A target maximum zone-centre phonon frequency without LO shift among crystals of space group P4/mmm

Among 13 crystals of space group P4/mmm, a crystal with a maximum zone-centre phonon frequency without LO shift of 234.1 cm⁻¹ within 20.0 cm⁻¹ is sought. The maximum zone-centre phonon frequency without LO shift is calculated for one candidate at a time, with PET-OMAD-S in UPET. The table below lists the volume per atom of each candidate, taken from earlier calculations.

| candidate | volume per atom (Å³) |
|---|---|
| TiTaCN | 10.213 |
| TaPtSi2 | 14.319 |
| TiVCN | 9.100 |
| TiNbCN | 10.233 |
| Na5ICl4 | 25.112 |
| MgZnO2 | 9.550 |
| Sc6CdB2Sb | 19.557 |
| CsCuICl | 37.716 |
| YMg2SbC | 19.272 |
| Al3Co | 13.765 |
| CaTi2SnS6 | 20.518 |
| Pb4Se3S | 27.779 |
| VPd | 13.597 |

For crystals of space group P4/mmm, earlier results indicate that the maximum zone-centre phonon frequency without LO shift is mostly lower where the volume per atom is larger. Candidates are chosen accordingly.

For TiNbCN, the first candidate, a maximum zone-centre phonon frequency without LO shift of 619.3 cm⁻¹ is obtained. As the last value lies above the target, Pb4Se3S, with a larger volume per atom of 27.779 Å³, follows. It yields 165.7 cm⁻¹. By linear estimate, the target corresponds to a volume per atom of about 25.133 Å³. The next candidate is therefore Na5ICl4, whose volume per atom is 25.112 Å³. It gives 241.2 cm⁻¹. This is the crystal that was looked for. The search is concluded after three runs.